**Electron affinity of single layers: selection of a candidate**

Among 11 single layers, one with an electron affinity of 4.303 eV within 0.100 eV is sought. Each candidate is calculated separately using PBE+D3 in VASP 6.6.1. Structural relaxation had been carried out beforehand with PBE+D3(BJ).

The following table gives the band gap of every candidate. These values come from earlier calculations.

| candidate | band gap (eV) |
|---|---|
| Tl2O | 1.0 |
| CaMg2I6 | 3.6 |
| Bi4BrCl3O4 | 2.7 |
| Mg2ZnCl6 | 4.8 |
| LiInI2Br2 | 1.7 |
| AlCl3 | 5.5 |
| Bi3SbTe6 | 0.9 |
| SnO | 3.0 |
| GeSnSe4 | 0.2 |
| Bi2Te2Se | 0.9 |
| MgCdCl4 | 4.2 |

The choice was guided by earlier results for single layers, in which a larger band gap mostly comes with a smaller electron affinity.

For the first candidate, Tl2O, the result is 3.776 eV. The value is below the target, and Bi3SbTe6, with a smaller band gap of 0.9 eV, is tried next. It gives 4.253 eV. With this result the search is complete: this crystal is the one required.